### A crystal with a chosen volume per atom among crystals of three elements

We looked for a crystal among 12 crystals of three elements whose volume per atom is 24.2 Å³, within 0.6 Å³, calculating one candidate at a time using PBEsol in VASP 6.6.1.

The candidates are listed below together with their mean atomic mass, which was already available.

```
candidate         mean atomic mass (u)
NbPbO3 (I4/m)                     69.6
Hg2PCl (P3m1)                    116.9
Ti2VSi (P4/mmm)                   43.7
BaCd2P2 (P-3m1)                   84.8
Cu2AgSn2 (P3m1)                   94.5
Hf3WO8 (Cmmm)                     70.6
Ti3NbCo8 (P-4m2)                  59.0
Mg2GaIn (F222)                    58.3
Co2Cu3Ag (Pm)                     69.4
Hf2SnO6 (C222)                    63.5
Co4OsN4 (P-43m)                   53.6
Al3Ga2Sb5 (Imm2)                  82.9
```

Earlier results for crystals of three elements show that those with a higher mean atomic mass mostly have a larger volume per atom. This guides the choice of the next candidate.

The search begins with Hf3WO8, which gives 12.1 Å³. Too low, so we looked for a higher mean atomic mass. The choice is Hg2PCl, whose mean atomic mass is 116.9 u, and the result is 27.9 Å³. The result lies above the target. We therefore moved to a lower mean atomic mass and tried BaCd2P2 (84.8 u), which gives 24.8 Å³. This crystal meets the target of 24.2 Å³ and is the one we wanted. The search took three runs.